## Screening crystals of three elements for a wanted effective electron mass

The question for this entry: which of 9 crystals of three elements has an effective electron mass of 0.62 mₑ, within 0.02 mₑ? We calculate the effective electron mass with PBEsol in VASP 6.6.1, one candidate at a time.

For each candidate, the band gap is known from earlier calculations and is given in the following table.

| candidate | structure | band gap (eV) |
|---|---|---|
| CaMgGe | half-Heusler | 0.662 |
| Al5Sb4P | Imm2 | 0.653 |
| SrHCl | P6_3/mmc | 3.427 |
| CsReO4 | I4_1/amd | 4.162 |
| Y2InN3 | Immm | 1.190 |
| CuAg3Br4 | P-43m | 0.481 |
| NaLaS2 | R-3m | 2.454 |
| Sn2SO5 | C2/m | 2.447 |
| MgZn3O4 | I-42m | 1.261 |

For crystals of three elements, earlier results show an effective electron mass that is mostly larger where the band gap is larger. We let this guide which candidate to try. Our first calculation is for CaMgGe: 0.33 mₑ. The result is below the target. We move to a larger band gap and pick MgZn3O4 (1.261 eV), which gives 0.20 mₑ. This goes against our rule of thumb: MgZn3O4 took us away from the target. So the band gap is only a rough guide, and the search goes on. To bring the value up we choose a larger band gap: Sn2SO5 has 2.447 eV and gives 0.58 mₑ. Drawing a straight line through the last two points, we expect the target near a band gap of 2.572 eV. So we take NaLaS2 (2.454 eV) and get 0.62 mₑ. That meets the target of 0.62 mₑ within the tolerance, and the search stops here.